## Search among crystals that contain lutetium for a given formation energy

Which of 12 crystals that contain lutetium has a formation energy of -1.38 eV/atom, within 0.06 eV/atom? Candidates are calculated one after another with optB88-vdW, run in CP2K 2026.2.

For guidance, the already known mean atomic mass of every candidate is tabulated below.

```
candidate,structure,mean atomic mass (u)
Lu2CdS4,spinel,84
CsLuCdSe3,Cmcm,110
CsLuS2,R-3m,93
CsLuCdS3,Cmcm,86
LaLuNb2S8,I-4,63
LuTe,WC type,151
Lu3InN,Pm-3m,131
CaLuScTe2Se2,P2/m,96
Lu3InC,Pm-3m,130
CsLuCdTe3,Cmcm,134
Lu2YN3,Immm,80
LuPbAsI2,P-6m2,142
```

Among crystals that contain lutetium, a higher mean atomic mass has mostly gone with a higher formation energy in earlier results. The choice is guided by this.

The search starts with Lu2YN3, for which a formation energy of -2.10 eV/atom is obtained. The result is too low, so a crystal with a higher mean atomic mass is taken next: Lu3InN, with 131 u. It gives -1.10 eV/atom. A linear estimate from the last two results places the target near a mean atomic mass of 117 u. The closest remaining candidate, CsLuCdSe3 at 110 u, gives -1.40 eV/atom. This crystal matches the target, so the search is stopped. Total: three runs.